**A target estimated Vickers hardness among crystals of four elements**

Among 12 crystals of four elements, I looked for one with an estimated Vickers hardness of 5.55 GPa, give or take 0.10 GPa. Each candidate was calculated separately with PET-OMat-S in UPET. These are the formation energy values from earlier calculations, one per candidate:

| candidate | structure | formation energy (eV/atom) |
|---|---|---|
| Al5Sb2As2P | Cm | −0.345 |
| Al2In4As3P3 | Cm | −0.319 |
| GaB2Sb2As | P3m1 | 0.335 |
| Al2InB5N8 | I-4m2 | −0.631 |
| Al5GaAsP5 | Pmm2 | −0.566 |
| AlBSbAs | Pmm2 | 0.161 |
| In7As2P3N2 | Imm2 | −0.040 |
| AlGa2InSb4 | Pmm2 | −0.125 |
| AlGa2Sb2P | Imm2 | −0.212 |
| Al3Ga2InP6 | Cm | −0.477 |
| Al4GaInAs6 | C222 | −0.406 |
| Ga5BSb5As | Pmm2 | 0.020 |

Looking at earlier results for crystals of four elements, those with a higher formation energy tend to have a lower estimated Vickers hardness. I used that to pick candidates.

1. I started with Al5Sb2As2P, which gives 5.39 GPa.
2. That's too low, so next is a crystal with a lower formation energy: Al4GaInAs6, at −0.406 eV/atom. It gives 5.48 GPa.

It's within the tolerance, so this is the one. Total: two runs.